Which of these 14 crystals of three elements reaches a longitudinal speed of sound of 2.9 km/s within 0.1 km/s? Running them in turn with PET-OMat-S+D3(BJ) in UPET 0.3.1. Below is the volume per atom for every candidate, taken from earlier calculations.

| candidate | structure | volume per atom (Å³) |
|---|---|---|
| Al4GaAs5 | Imm2 | 22.81 |
| Mg2TeS | P3m1 | 27.15 |
| CsCdP | P4/nmm | 28.96 |
| Na2CdSe2 | Ibam | 25.26 |
| Al6TeO12 | R-3 | 9.19 |
| HgCdTe2 | R3m | 34.97 |
| Hg4Te3Se | P3m1 | 33.78 |
| Na3LiGe4 | Pnma | 22.42 |
| Y2GaN3 | R3 | 15.38 |
| LuNiP | half-Heusler | 16.05 |
| TaNbP2 | C2 | 15.54 |
| Mg5TeSe4 | I-4m2 | 27.20 |
| Al3As2P | P6_3mc | 21.90 |
| Mg3TeSe2 | I-4m2 | 28.10 |

Earlier results on crystals of three elements: as the volume per atom rises, the longitudinal speed of sound mostly falls. A larger volume per atom usually means a lower longitudinal speed of sound. This guides which candidate to try. Run 1 is Al4GaAs5. Its longitudinal speed of sound comes out at 5.6 km/s. Too high. Next comes Hg4Te3Se, whose volume per atom is larger at 33.78 Å³. Its result is 2.7 km/s. Under target, so smaller volume per atom next. Candidate CsCdP, volume per atom 28.96 Å³. Result: 3.0 km/s. So this crystal meets the target of 2.9 km/s. Search finished after three runs.